The target is a density of 5.00 g/cm³, within 0.20 g/cm³. The candidates are 9 crystals that contain lithium. They are calculated one after the other with PET-OMat-S in UPET.

Each candidate's mean atomic mass is already available. The table shows it:

| candidate | structure | mean atomic mass (u) |
|---|---|---|
| Li2AuSb | F-43m | 83.15 |
| Li2NdIn | Heusler | 68.23 |
| Li2V3MnO8 | R3m | 24.97 |
| NaLiIn2Te2 | P-3m1 | 85.80 |
| Cs2LiSbI4Br2 | Pm | 106.19 |
| LiZr2InNi | Cmmm | 72.58 |
| Li2VCo3O8 | R-3m | 26.40 |
| Li3La | P4/mmm | 39.93 |
| NaLiC2 | Imm2 | 13.49 |

We rely on a trend seen in crystals that contain lithium. There, the density is mostly higher when the mean atomic mass is higher. The trend applies only to crystals that contain lithium.

First comes Li3La. The calculated density is 2.45 g/cm³. Too low. Next comes Li2AuSb, whose mean atomic mass is higher at 83.15 u. Its result is 7.65 g/cm³. A linear estimate from the last two results points to a mean atomic mass of about 61.12 u. The closest candidate left is Li2NdIn, with 68.23 u. Its result is 5.27 g/cm³. The search ends without a match. The results so far and the search rule place the wanted mean atomic mass between 39.93 u and 68.23 u. None of the untried candidates falls in that range. The closest result was 5.27 g/cm³, for Li2NdIn.